The aim is to find the biaxial strain in the (110) plane at which the minimum direct gap of MgC2 (rutile) reaches 3.204 eV, within 0.007 eV. This is determined by calculations with r2SCAN in the unnamed code. Results may be obtained at -0.8, 0, +0.8 and +1.6 %, but not at intermediate or other settings.

The first run, at 0 %, gives 3.265 eV.

Since the value is too high and its dependence on the setting is not yet known, a further run is made at +0.8 %. It gives 3.310 eV.

The straight line through the two most recent points crosses the target at about -1.08 %. A run at -0.8 %, the nearest available setting, gives 3.208 eV.

This satisfies the tolerance. In total the search comprised three runs.

In order of execution, the runs were as follows.

```
strain (%)  minimum direct gap (eV)
0                             3.265
0.8                           3.310
-0.8                          3.208
```